Using GPAW 26.7.0 with PBE, we calculate the work function of 12 films with (10-10) faces that contain germanium one by one until one comes to 5.0 eV, within 0.1 eV.

Earlier calculations give the mean nearest-neighbour distance of each candidate:

```
candidate,crystal structure,film,mean nearest-neighbour distance (Å)
Ba3Al3SiGe2(10-10),R32,6.6 Å,2.798
CuAuGe2(10-10),P-3m1,6.9 Å,2.496
Fe3Si2Ge(10-10),–,"7 Å, Ge at the surface",2.362
ZrGe(10-10),–,"10 Å, Ge at the surface",2.731
GeSnCl(10-10),–,"8 Å, H-capped, Cl at the surface",2.376
Zr3SiGe2(10-10),–,"10 Å, Si at the surface",2.714
Ni2Ge3(10-10),P-3m1,7.0 Å,2.344
GeSn(10-10),NiAs type,17.8 Å,2.878
CoGe2(10-10),CdI2 type,13.1 Å,2.316
Zr3AlGe2(10-10),–,"10 Å, Al at the surface",2.744
FeGe(10-10),P6/mmm,5.7 Å,2.428
GeSnF(10-10),–,"8 Å, H-capped, F at the surface",2.101
```

Among films with (10-10) faces that contain germanium, a larger mean nearest-neighbour distance has mostly gone with a smaller work function in earlier results, and the search uses this as a guide.

The calculation for GeSnCl(10-10), the first candidate, yields a work function of 5.9 eV. Too high. The next choice is ZrGe(10-10), whose mean nearest-neighbour distance of 2.731 Å is larger, and its result is 4.3 eV. The straight line through the last two results reaches the target at a mean nearest-neighbour distance of about 2.576 Å. Next is CuAuGe2(10-10), whose mean nearest-neighbour distance of 2.496 Å is nearest, and the result is 4.3 eV. The value is short of the target, so we pick FeGe(10-10), whose mean nearest-neighbour distance is smaller at 2.428 Å. The calculation gives 4.4 eV. Status: no match found. The rule guiding the search, together with the results so far, puts the required mean nearest-neighbour distance between 2.376 Å and 2.428 Å. None of the candidates not yet computed lies there. Closest result: FeGe(10-10), with 4.4 eV.